Which of 13 crystals of space group C2/m that contain oxygen has a minimum direct gap of 2.02 eV, within 0.10 eV? To answer this, we run PBE calculations in Quantum ESPRESSO, one candidate at a time. Each candidate's formation energy is known from earlier calculations. The values are as follows.

| candidate | formation energy (eV/atom) |
|---|---|
| ZrSi3O8 | -2.64 |
| NaSc2CuO4 | -2.52 |
| Sr2ScTaO6 | -3.19 |
| NaTi2BiO6 | -2.41 |
| Li2Al3CuO6 | -2.36 |
| Zn2Hg2PbO5 | -0.66 |
| NaLi3C2O6 | -1.76 |
| ZrHfSn2O8 | -2.53 |
| YGaO3 | -2.70 |
| Li2Al3AuO6 | -2.31 |
| LaNbPb2O6 | -2.24 |
| Li2Al3AgO6 | -2.31 |
| AlGa2Cu3O6 | -1.54 |

Earlier results for crystals of space group C2/m that contain oxygen show that those with a higher formation energy mostly have a smaller minimum direct gap. I use this to guide the choice.

We start with Sr2ScTaO6, whose minimum direct gap comes out at 3.53 eV. Because the result is too high, we move to a higher formation energy and choose LaNbPb2O6 (-2.24 eV/atom). Its result is 2.08 eV. That is close enough to 2.02 eV, and the search ends with this crystal.